At which pressure does the lattice parameter a of Sr2TiSnO6 (Pmm2) reach 3.93 Å? A deviation of 0.01 Å is allowed. The runs use PBEsol in the unnamed code. The settings at which a calculation may be performed are restricted to 0, 2.5, 5 and 7.5 GPa.

The first run is at 0 GPa. It gives 3.98 Å.

So far the result was too high. It is known that pressure usually shortens the lattice parameters. That pointed to 2.5 GPa as the next setting. The run gave 3.96 Å.

The value moved toward the target. It did not reach it. A run at 7.5 GPa, further in the same direction, gives 3.93 Å.

The value is close enough to the target. No further runs are needed.